A hunt through crystals of space group R-3m for a given effective electron mass

Can one of 11 crystals of space group R-3m reach an effective electron mass of 0.27 mₑ? A match within 0.01 mₑ counts. We test candidates one after another with PBEsol, run in SIESTA 5.4.2.

Earlier calculations supply one number per candidate: its band gap. The table gives these numbers.

```
candidate  band gap (eV)
Ba2PBr               1.4
NaHF2                6.9
LiSbTe2              0.7
K4ZnAs2              0.8
Cs3RbI3Cl            3.7
LuAgO2               2.0
RbYTe2               1.2
Mg6AsP3              0.5
LuYSe2F2             1.6
CsYTe2               1.1
KYTe2                1.1
```

Earlier results for crystals of space group R-3m show a pattern. Those with a larger band gap mostly have a larger effective electron mass. This guides the choice of the next candidate.

The first candidate is LuAgO2. Its effective electron mass comes out at 0.48 mₑ. Too high. Mg6AsP3 has a smaller band gap, namely 0.5 eV, so it comes next. It gives 0.27 mₑ. That is close enough to 0.27 mₑ. The search among the crystals ends here.